I want to know at which biaxial strain in the (001) plane the density of NiPtRu2Ge4 (Pm) comes to 10.43 g/cm³, within 0.01 g/cm³. To find out, I run MACE-MPA-0+D3(BJ) calculations in MACE 0.3.16. The settings at which I am able to carry out runs are -0.8, 0, +0.8 and +1.6 %.

I start with a run at 0 % and obtain 10.51 g/cm³. My result is too high at this point. Since stretching a crystal usually lowers its density, the next setting should be +0.8 %. It gives 10.43 g/cm³. With this I have reached 10.43 g/cm³ within the tolerance, after two runs in all.